At which biaxial strain in the (001) plane does the volume per atom of TiTa2VC4 (P2/m) reach 10.521 Å³, within 0.020 Å³? Answered by MACE-MPA-0 calculations in MACE. Runs are possible only at 0, +1, +2 and +3 %.

First run at +3 %: 10.788 Å³.

So far the value is too high. It is known that stretching a crystal usually gives it more volume, so the next run uses +1 % and gives 10.520 Å³.

This is within tolerance, and the search ends after two runs.

For exactly 10.521 Å³, interpolation between runs gives about +1.01 %.